Looking through crystals that contain tin for a target value of band gap

Question: which of 10 crystals that contain tin has a band gap of 2.2 eV, within 0.1 eV? The band gap is calculated for one candidate at a time, with PBEsol in SIESTA. Each candidate already has a calculated formation energy. These are:

| candidate | formation energy (eV/atom) |
|---|---|
| SnO2 (P6_3/mmc) | −1.02 |
| TiNi2SnO6 (R3) | −1.71 |
| Ni12Sn3Sb (Pmm2) | −0.16 |
| MgGaInSnN4 (Pm) | −0.46 |
| Li2SnO3 (Cmc2_1) | −1.90 |
| Ni6Sn2BiSb (Pmm2) | 0.02 |
| InAu2Pd3Sn2 (Pmm2) | −0.27 |
| InCuSn (P4mm) | 0.12 |
| La2ZnSnO6 (Fm-3m) | −2.48 |
| HfSn3O8 (P2/m) | −2.14 |

Among crystals that contain tin, a higher formation energy mostly goes with a smaller band gap, according to earlier results. The choice follows this.

The first calculation, for InAu2Pd3Sn2, gives 0.0 eV.

The result lies below the target. The next candidate therefore has a lower formation energy: La2ZnSnO6, at −2.48 eV/atom, which gives 2.2 eV.

Match found. The search ends with this crystal.